The question was which of 14 crystals of space group P6_3/mmc had a volume per atom of 26.7 Å³, within 0.6 Å³. The volume per atom was calculated for one candidate at a time with PBE in VASP 6.6.1. The mean atomic mass was already known for each candidate and is listed below.

```
candidate	mean atomic mass (u)
ErNi2Sn	100.84
TbCdFe4	82.45
Zr9Mn3NiW	87.74
CuScO2	35.12
CaVIn9	102.22
Zr9V4Ni	77.39
BaCo6Ni3As5	69.44
SrIn2P2	75.84
RuGe	86.85
Ti3C2	33.52
Zr2Cr3Ru	73.25
YGa9Co	70.49
Y10Cd3Ni	91.78
AgBiO2	87.21
```

Earlier results for crystals of space group P6_3/mmc showed that those with a higher mean atomic mass mostly had a larger volume per atom, and this guided the choice of candidates.

1. For the first candidate, ErNi2Sn, the result was 17.3 Å³.
2. A candidate with a higher mean atomic mass was needed because the result was too low. CaVIn9, with 102.22 u, gave 26.6 Å³.

The crystal therefore met the requirement, and the search stopped here.